Which pressure brings the lattice parameter b of Mo4Te5Se3 (Pm) to 3.409 Å, give or take 0.004 Å? The calculations below, done with r2SCAN+D3(BJ) in VASP, settle it. Keep in mind that calculations could only be done for 0, 2, 4 and 8 GPa.

Starting at 0 GPa, the result is 3.418 Å. The value so far is too high. Since pressure usually shortens the lattice parameters, the next setting to try is 4 GPa, which gave 3.377 Å.

Between 0 GPa and 4 GPa the target is crossed, so 2 GPa comes next. That gives 3.397 Å. Since 0 GPa and 2 GPa are adjacent settings and their results straddle 3.409 Å without either landing within tolerance, there is nothing more to try. The nearest is 0 GPa, giving 3.418 Å. Drawing a straight line between the two gives about 0.9 GPa.